Tuning the band gap of Sb2Se3 (single layer) by varying the biaxial strain in its plane

For Sb2Se3 (single layer), which biaxial strain in its plane gives a band gap of 0.70 eV, to within 0.01 eV? Calculations with PBEsol+D3, run in GPAW, will tell us. Structural relaxation was done beforehand, with PBE. The runs are restricted to -2, -1, 0, +1 and +2 %, and no other settings can be used.

We start at -2 %, which gives 0.84 eV. At the extreme setting the value is too high. With no setting further out to try, the search has to continue on the opposite side, and 0 % is the next candidate. Its result is 0.75 eV. A straight line through the last two runs reaches the target at about +1.1 %. The nearest available setting is +1 %, which gives 0.70 eV. This is within the tolerance, so the search stops here.